Search over pressure for a target lattice parameter b in C5F4 (P2_1/c)

Task for C5F4 (P2_1/c): tune the pressure until the lattice parameter b hits 6.04 Å, within 0.01 Å. All runs use r2SCAN+D4 in the unnamed code. The setup allows runs at 0, 0.5, 1 and 1.5 GPa and at no other settings.

At 0 GPa the calculation returns 6.14 Å.

The current value is too high. Because pressure usually shortens the lattice parameters, the search continues with 0.5 GPa and gets 6.09 Å.

We fit a straight line to the last two runs, which hits the target near 1.00 GPa. The run at 1 GPa, closest to that, gives 6.07 Å.

From the last two runs a straight line gives roughly 1.75 GPa. We take 1.5 GPa as the nearest setting. Result: 6.04 Å.

The result falls within the tolerance, and the search ends.